**Matching a wanted effective hole mass within crystals that contain hafnium**

There are 12 crystals that contain hafnium to choose from. We want an effective hole mass of 1.19 mₑ, with a tolerance of 0.07 mₑ. FLEUR MaX-R8.1 computes one candidate at a time with PBE. The band gaps below are taken from earlier calculations, one per candidate.

```
candidate         band gap (eV)
HfSnO4 (Cmmm)              2.18
ZrHfTiO6 (P3m1)            1.86
HfGeO4 (I-4m2)             2.83
ZrHfO4 (Cmmm)              3.60
HfGaN2F (P-6m2)            1.53
HfTl2As2S6 (P-3)           1.63
HfO2 (Pnma)                3.45
HfGeO4 (Pmmm)              1.02
HfZnP2 (R3m)               0.53
ZrHf2SnO8 (Cmmm)           2.72
HfZn2SiO6 (R3)             3.25
HfInN2F (P-6m2)            0.58
```

For crystals that contain hafnium, band gaps and effective hole masses mostly rise together in earlier results. So a larger band gap points to a larger effective hole mass. The choice follows this rule.

The first calculation is for ZrHf2SnO8. It yields 1.92 mₑ. This is too high. So a crystal with a smaller band gap comes next. That is ZrHfTiO6, with a band gap of 1.86 eV. It gives 0.70 mₑ. The last two results define a straight line. It reaches the target at a band gap of roughly 2.21 eV. The nearest candidate left is HfSnO4, at 2.18 eV, which gives 1.79 mₑ. Final step: no candidate qualifies. The results so far call for a band gap between 1.86 eV and 2.18 eV. The search rule points to the same range. None of the candidates not yet tried lies there. Of all three runs, the closest result was 0.70 mₑ, for ZrHfTiO6.